Which of the 15 crystals of two elements has a density of 3.136 g/cm³, within 0.500 g/cm³? We calculate the density of one candidate after another with PET-OMat-S in UPET 0.3.1. The following list gives the known mean atomic mass for all candidates.

```
candidate	mean atomic mass (u)
FeSi2 (fluorite)	37.34
Au2Bi (cubic Laves)	200.97
Cr2Ga (I4/mmm)	57.91
SiSn (NiAs type)	73.40
V3Pd (Cu3Au type)	64.81
NiCu (P2/m)	61.12
Hf5S4 (I4/m)	113.41
In2Co (Fddd)	96.19
Li2O3 (Pn-3m)	12.38
NiRu3 (Cu3Au type)	90.48
Ta2N (R-3m)	125.30
ScAs (rock salt)	59.94
PtS (zinc blende)	113.57
Al11Cd (Amm2)	34.10
Gd2O3 (R-3c)	72.50
```

Within crystals of two elements, those with a higher mean atomic mass have in earlier results mostly shown a higher density, so the mean atomic mass serves as a guide when choosing among the candidates.

The search starts with Au2Bi, for which the result is 15.190 g/cm³. The value is too high. A lower mean atomic mass should help, so we take Cr2Ga, whose mean atomic mass is 57.91 u, and obtain 7.628 g/cm³. Since the result is above the target, we turn to a crystal with a lower mean atomic mass, namely Li2O3 (12.38 u). It gives 2.299 g/cm³. Taking the last two results as points on a straight line places the target at a mean atomic mass near 19.53 u. With 34.10 u, Al11Cd is the nearest remaining candidate. It gives 3.297 g/cm³. This is the crystal we were looking for, so the search ends here after four runs.